Searching crystals of three elements for a target mean nearest-neighbour distance

We searched 15 crystals of three elements for a mean nearest-neighbour distance of 2.39 Å (tolerance 0.04 Å), calculating one candidate after another with r2SCAN in GPAW 26.7.0. The candidates with their known mean atomic mass:

| candidate | structure | mean atomic mass (u) |
|---|---|---|
| Si3Ge2C | Cmc2_1 | 40.3 |
| AlBAs2 | P-3m1 | 46.9 |
| Nb3MoN4 | Pmm2 | 53.8 |
| LiPd2As | Heusler | 73.7 |
| YPdSb | half-Heusler | 105.7 |
| CuRh2Se4 | spinel | 83.6 |
| Li4Se3S | P3m1 | 37.1 |
| Ti3VSi4 | Pm | 38.4 |
| Ti2CuS4 | spinel | 41.1 |
| InAuGe | half-Heusler | 128.1 |
| Ca3ZnO4 | P-6m2 | 31.2 |
| TiGe2O6 | C222 | 32.1 |
| Ca3As2O8 | R-3m | 30.6 |
| NbW2C3 | P3m1 | 82.8 |
| LiCdP | half-Heusler | 50.1 |

Earlier results for crystals of three elements suggest that the mean nearest-neighbour distance is mostly larger where the mean atomic mass is higher, and the search uses this as a guide.

Starting with Ca3As2O8, we obtain 1.83 Å.

The value is too low, so the next candidate, CuRh2Se4, has a higher mean atomic mass (83.6 u). It yields 2.42 Å.

This crystal matches the target of 2.39 Å, and the search stops.